Finding the biaxial strain in the (100) plane that gives NiPb3P4 (I-42m) a wanted mean nearest-neighbour distance

We want to find the biaxial strain in the (100) plane at which NiPb3P4 (I-42m) attains a mean nearest-neighbour distance of 2.393 Å, to within 0.001 Å. This is done with a series of calculations using PBE in the unnamed code. Runs can be made at -2, -1, 0, +1 and +2 %, but not at values in between or beyond these.

The first run, at -1 %, gives 2.381 Å. The result up to this point is too low. It is known that stretching a crystal usually moves its atoms apart, so the setting has to be shifted accordingly, and with 0 % the calculation gives 2.387 Å. Drawing a straight line through the two latest results, we expect the target near +1.0 %. We therefore run at +1 %, the closest setting available, and obtain 2.393 Å. After three runs, the setting +1 % gives 2.393 Å, which satisfies the target of 2.393 Å.